Finding a target density among crystals of space group P-6m2 that contain oxygen

Candidates are 10 crystals of space group P-6m2 that contain oxygen. Want density at 4.13 g/cm³, within 0.10 g/cm³. MACE-MPA-0 in MACE, one at a time. Candidates and their mean atomic mass, known in advance:

| candidate | mean atomic mass (u) |
|---|---|
| ScGaCu2O4 | 38.2 |
| BaNa2SnO4 | 45.8 |
| Y2MnNiO6 | 38.7 |
| Al2InCuO4 | 37.0 |
| Li6CO | 8.7 |
| NbCuAg2O4 | 54.5 |
| Li2SnPbO4 | 50.5 |
| Sc2ZnSiO6 | 27.9 |
| ScAlBi2O6 | 58.6 |
| LaYSc2O6 | 41.4 |

For crystals of space group P-6m2 that contain oxygen, a higher mean atomic mass mostly goes with a higher density. That is from earlier results. We use it to pick the next candidate.

ScAlBi2O6 first. Result: 6.95 g/cm³. The value is too high. With a lower mean atomic mass of 37.0 u, Al2InCuO4 is next and gives 5.38 g/cm³. Too high. Next comes Sc2ZnSiO6, whose mean atomic mass is lower at 27.9 u. Its result is 4.05 g/cm³. This is the one. We stop here.